### Volume per atom of Li4NCl (R-3m) as a function of biaxial strain in the (0001) plane

At which biaxial strain in the (0001) plane does the volume per atom of Li4NCl (R-3m) reach 12.417 Å³, within 0.020 Å³? PBEsol calculations in VASP answer this. Calculations are available only at -1, -0.5, 0, +0.5 and +1 %.

Starting at 0 %, the run gives 12.318 Å³.

The last result is too low. As stretching a crystal usually gives it more volume, the next candidate is +0.5 %, whose run gives 12.415 Å³. The result lies within the tolerance, and the search stops here.